Calculations with MACE-MPA-0 in MACE were used to establish at which biaxial strain in the (10-10) plane the in-plane stress of GaInFe2O6 (P-3m1) comes to -2.6 GPa, with a tolerance of 0.2 GPa. Runs can be carried out at -1.5, -0.75, +0.75 and +1.5 % and at no other settings.

The first run, at -0.75 %, gave -1.3 GPa. It is known that more stretching needs more tensile stress. Because the current value is too high, -1.5 % was chosen next, and it yielded -2.5 GPa. This is within the tolerance of the target, and the search was ended after two runs.